Which of 9 crystals of space group Cm reaches an estimated Vickers hardness of 12.22 GPa, to within 0.07 GPa? Candidates are calculated in turn with PET-OMAD-S in UPET 0.3.1.

Values of the volume per atom, known from earlier calculations, are given for each candidate in the table below.

\begin{tabular}{lr}
\hline
candidate & volume per atom (Å³) \\
\hline
AlIn4As4P & 26.433 \\
Ga3InN4 & 12.377 \\
AlIn2BAs4 & 22.754 \\
AlGa2InSb2As2 & 27.045 \\
In4As2PN & 23.919 \\
Si3GeSn2 & 24.689 \\
AlGa2InSb3As & 28.636 \\
Al5Ga3As4P4 & 22.012 \\
AlGa7As5P3 & 21.724 \\
\hline
\end{tabular}

Earlier results for crystals of space group Cm show that those with a larger volume per atom mostly have a lower estimated Vickers hardness, and this guides the choice of candidates. In4As2PN comes first and gives 4.21 GPa. A value that is too low calls for a smaller volume per atom, so Ga3InN4, whose volume per atom is 12.377 Å³, is calculated next, giving 12.23 GPa. The search therefore ends here, with this crystal as the one sought.